Among 8 crystals of space group P-3m1 that contain sulfur, which one has a bulk modulus of 46.0 GPa, within 1.0 GPa? LDA calculations in SIESTA are run for one candidate at a time. Known formation energy, taken from earlier calculations, per candidate:

| candidate | formation energy (eV/atom) |
|---|---|
| ReSeS | -0.39 |
| Ge3SeS2 | -0.38 |
| In2SeS | -0.57 |
| K2BaS2 | -1.74 |
| Pb3SeS2 | -0.67 |
| Sn3SeS2 | -0.57 |
| PtSn2S6 | -0.53 |
| PtSnS4 | -0.64 |

Earlier results for crystals of space group P-3m1 that contain sulfur show that a higher formation energy mostly goes with a higher bulk modulus. This guides the choice.

Starting with Sn3SeS2 gives a bulk modulus of 63.1 GPa. That is too high. So the next candidate has a lower formation energy: K2BaS2, with -1.74 eV/atom. It gives 34.9 GPa. Too low, so the search moves to a higher formation energy. Pb3SeS2 has -0.67 eV/atom and gives 62.4 GPa. The search ended without a match after three runs. The results so far and the search rule place the wanted formation energy between -1.74 eV/atom and -0.67 eV/atom. None of the untried candidates falls in that range. The closest result was that of K2BaS2, with 34.9 GPa.